This section looks for the pressure at which the density of Ga3Pt5 (Cmmm) is 17.164 g/cm³, within 0.080 g/cm³. All runs use PET-MAD-S 1.6 in UPET. Calculations can be carried out only at the following settings: 0, 5, 10 and 15 GPa.

At 0 GPa, the first run gives 16.495 g/cm³.

Physically, pressure raises the density. The value so far being too low, the next run uses 5 GPa and produces 16.926 g/cm³.

From a linear estimate through the last two runs, the target lies near 7.8 GPa. The run at 10 GPa, the closest available, gives 17.315 g/cm³.

Between the neighbouring settings 5 GPa and 10 GPa lies the target of 17.164 g/cm³, but neither result is within the tolerance. The nearest result belongs to 10 GPa, at 17.315 g/cm³. Interpolating linearly between the two gives about 8.1 GPa as the point where the target would be reached.